The question here is which of 14 crystals of three elements has a formation energy of -2.2194 eV/atom, within 0.1000 eV/atom. The formation energy was calculated with SevenNet-0+D3(BJ) in SevenNet, for one candidate at a time.

The following table lists the volume per atom of each candidate, taken from earlier calculations.

```
candidate	structure	volume per atom (Å³)
Sn3Se2S4	C2/m	23.6
Sr2OF2	Cmmm	17.2
MgZrO3	R3c	11.7
ZrHf2S6	P-31m	21.6
TiNiSi	half-Heusler	14.0
Ta5NbO15	P1	13.1
Sn3Se4S2	C2/m	24.1
Ba2Cl2O	Cmmm	27.8
HfTiO4	Pmmm	11.6
Rb2HgF4	I4/mmm	21.1
Zr2N2O	I4/mmm	18.0
AlGa2N3	P3m1	11.1
YTaO4	C2/c	12.4
TiSiO4	P2/c	10.0
```

Earlier results for crystals of three elements show that those with a larger volume per atom mostly have a higher formation energy. We use this to guide the choice of candidates.

The search begins with TiSiO4. Its formation energy is -2.8617 eV/atom.

This is too low, so the next candidate should have a larger volume per atom. We chose Ta5NbO15, with a volume per atom of 13.1 Å³, which gives -2.7630 eV/atom.

The result falls short of the target, which points to a crystal with a larger volume per atom. For Sr2OF2, with 17.2 Å³, the value is -3.2890 eV/atom.

With Sr2OF2, the result went the wrong way, which means the volume per atom is not all that counts. We nevertheless continue the search. Since the result is too low, we moved to a larger volume per atom and calculated Sn3Se2S4 (23.6 Å³), obtaining -0.4951 eV/atom.

The linear estimate based on the last two results is a volume per atom of about 19.7 Å³. We therefore calculated Rb2HgF4, whose volume per atom of 21.1 Å³ is the closest among those left, and obtained -2.2166 eV/atom.

This crystal satisfies the target of -2.2194 eV/atom, which ends the search.